# Finding the right pressure for a chosen band gap in LaHO (Fddd)

At which pressure does the band gap of LaHO (Fddd) reach 2.661 eV, to within 0.010 eV? Calculations with r2SCAN+SOC in the unnamed code can answer that. Here the choice is restricted: a run can be set up at 0, 3, 6, 9 and 12 GPa, but nowhere else.

The first run, at 9 GPa, gives 2.500 eV. That is too low, and one run does not show which way to go, so a second run is made at 6 GPa. It gives 2.556 eV. A straight line through the last two runs reaches the target at about 0.4 GPa. The nearest available setting is 0 GPa, which gives 2.656 eV. Close enough: the search is complete.